The aim of this search is a formation energy of -0.419 eV/atom within 0.030 eV/atom among 8 crystals that contain niobium. The formation energy of each candidate was calculated individually with r2SCAN in VASP. For reference, the candidates and their mean nearest-neighbour distance, known from earlier calculations, are:

```json
[
  {"candidate": "TaNb3Sb2As2", "structure": "Cm", "mean nearest-neighbour distance (Å)": 2.66},
  {"candidate": "TaNbWP3", "structure": "Amm2", "mean nearest-neighbour distance (Å)": 2.49},
  {"candidate": "NbAlCu2", "structure": "P4/mmm", "mean nearest-neighbour distance (Å)": 2.58},
  {"candidate": "Ti2TaNbCu2Ru2", "structure": "Pmmm", "mean nearest-neighbour distance (Å)": 2.67},
  {"candidate": "TaNbAl6", "structure": "Cmmm", "mean nearest-neighbour distance (Å)": 2.71},
  {"candidate": "NbN", "structure": "zinc blende", "mean nearest-neighbour distance (Å)": 2.06},
  {"candidate": "ScNbPb2O6", "structure": "P4/mmm", "mean nearest-neighbour distance (Å)": 2.14},
  {"candidate": "Nb3Pb", "structure": "Cu3Au type", "mean nearest-neighbour distance (Å)": 3.00}
]
```

To choose among the candidates, I relied on earlier results for crystals that contain niobium: in these, the formation energy is mostly higher where the mean nearest-neighbour distance is larger.

The formation energy of ScNbPb2O6, the first candidate, is -2.516 eV/atom. Because this is too low, I picked Nb3Pb next, with a larger mean nearest-neighbour distance (3.00 Å). The calculation yields 0.104 eV/atom. The value is above the target. Moving to a smaller mean nearest-neighbour distance, I calculated TaNbAl6, whose mean nearest-neighbour distance is 2.71 Å, and found -0.432 eV/atom. The search therefore ends here, with this crystal as the one sought.